Setting the in-plane stress of SrCaTi2O6 (Cmmm) through the biaxial strain in the (001) plane

At what biaxial strain in the (001) plane does the in-plane stress of SrCaTi2O6 (Cmmm) come to -4.50 GPa, within 0.60 GPa? The runs below, done with PBE in VASP 6.6.1, answer this. I should say that runs are possible at -2, -1, +1 and +2 % and at nothing in between.

At -2 %, the first calculation gave -6.20 GPa. The value so far is too low. Since more stretching needs more tensile stress, the next setting belongs on the side that corrects this, so I tried +1 %, which gives 2.85 GPa. A linear estimate from the last two runs gives about -1.4 %. The next run was therefore at -1 %, the nearest available setting, with a result of -3.04 GPa. So no available setting works here. The results for the neighbouring settings -2 % and -1 % bracket -4.50 GPa, but both miss the tolerance. -1 % is the closer one, giving -3.04 GPa. If we join the two results with a straight line, it reaches -4.50 GPa at about -1.5 %.